Which of the crystals that contain aluminium has the wanted transverse speed of sound

The task is to find, among 10 crystals that contain aluminium, a crystal whose transverse speed of sound is 5.390 km/s within 0.070 km/s. Calculations with SevenNet-0 in SevenNet treat one candidate after another.

Earlier calculations give the mean nearest-neighbour distance of each candidate:

```
candidate,mean nearest-neighbour distance (Å)
AlC2N (P222_1),1.683
Al2CoCu (P4/mmm),2.502
TaAlRu2 (P4/mmm),2.672
Sc3Al2InN6 (P3m1),2.010
Al3CuPt (P3m1),2.496
Al6Sb2AsP3 (Pm),2.430
NbMnAlCo (F-43m),2.591
Zr4AlPb (P-6m2),2.906
Al3SbAs2 (Cm),2.507
Al6Co2Pt2RhRu (I4mm),2.545
```

Among crystals that contain aluminium, a larger mean nearest-neighbour distance has mostly gone with a lower transverse speed of sound in earlier results, and the search uses this. First comes Al6Co2Pt2RhRu, whose transverse speed of sound is 2.163 km/s. The result is below the target. We turn to Sc3Al2InN6, whose mean nearest-neighbour distance is smaller at 2.010 Å, and obtain 3.674 km/s. Too low. The next candidate should have a smaller mean nearest-neighbour distance, so we take AlC2N (1.683 Å). Its result is 5.401 km/s. The search stops here, since this crystal meets the requirement. It took three runs.